We want to find the biaxial strain in the (0001) plane at which WMoTe2Se2 (P-6m2) has a mean nearest-neighbour distance of 2.658 Å, give or take 0.001 Å. To get there we run rev-vdW-DF2 calculations in VASP. The list of possible settings is short: -2.4, -1.2, 0, +1.2 and +2.4 %. Nothing outside that list can be run.

First we try 0 %. The result is 2.643 Å. The result is too low. It helps to recall that stretching a crystal usually moves its atoms apart. Following that, we try +2.4 %, which gives 2.659 Å. This result is close enough to the target of 2.658 Å, which ends the search. Interpolating between the runs, the value of exactly 2.658 Å would sit at about +2.25 %.